# Matching a target ionisation energy within a set of films with (100) faces

The question is which of 12 films with (100) faces has an ionisation energy of 3.653 eV, within 0.200 eV. The ionisation energy is calculated for one candidate at a time with HSE06+D3(BJ) in VASP. The atomic positions and cell shapes were taken from a prior PBEsol relaxation. The table below lists the band gap of each candidate, as known from earlier calculations.

| candidate | crystal structure | film | band gap (eV) |
|---|---|---|---|
| GaInSeS(100) | Pmn2_1 | 5.8 Å | 1.27 |
| Al5Sb2P3(100) | I-4m2 | 8.1 Å | 1.28 |
| GaInSb2(100) | Pmn2_1 | 6.7 Å | 1.09 |
| KZnBi(100) | P4/nmm | 4.7 Å | 0.48 |
| Ga3InO6(100) | – | 12 Å, In at the surface | 3.75 |
| Al5As4P(100) | Imm2 | 4.0 Å | 2.70 |
| Al2Ga3Sb5(100) | Imm2 | 8.7 Å | 1.21 |
| KCdSb(100) | P4/nmm | 11.9 Å | 0.79 |
| In3SbP2(100) | I-4m2 | 4.3 Å | 1.79 |
| Ga2O3(100) | – | 12 Å, Ga at the surface | 4.05 |
| AgP2(100) | P2_1/c | 11.3 Å | 1.76 |
| Al4GaSb5(100) | Imm2 | 8.7 Å | 1.27 |

For films with (100) faces, earlier results show that those with a larger band gap mostly have a higher ionisation energy. That helps decide which candidate to try next.

The first candidate, AgP2(100), gives 4.360 eV. This is too high. Going to a smaller band gap leads to Al2Ga3Sb5(100), at 1.21 eV, which gives 5.057 eV. Al2Ga3Sb5(100) does not follow the rule of thumb: its result is further from the target. So other factors besides the band gap play a role. Since the result is too high, I moved to a crystal with a smaller band gap, namely KZnBi(100) (0.48 eV), which gives 3.009 eV. A linear estimate based on the last two results points to a band gap of around 0.71 eV. I took KCdSb(100), whose band gap of 0.79 eV is closest, and got 3.657 eV. With this result the crystal counts as a match for 3.653 eV, and no further candidates need to be checked.